Question: what biaxial strain in the (001) plane gives WMoO6 (P4mm) a strain normal to the plane of −1.8 %, within 0.2 %? The runs below use MACE-MPA-0 as implemented in MACE 0.3.16. I can run calculations only at the following settings: -2, -1, +1 and +2 %.

I start at −1 % and obtain 1.1 %.

Result so far: too high. It is known that a crystal that is stretched in a plane usually gets thinner across it, which points to +2 %. That run gives −1.7 %. This meets the target within the tolerance, which ends the search after two runs.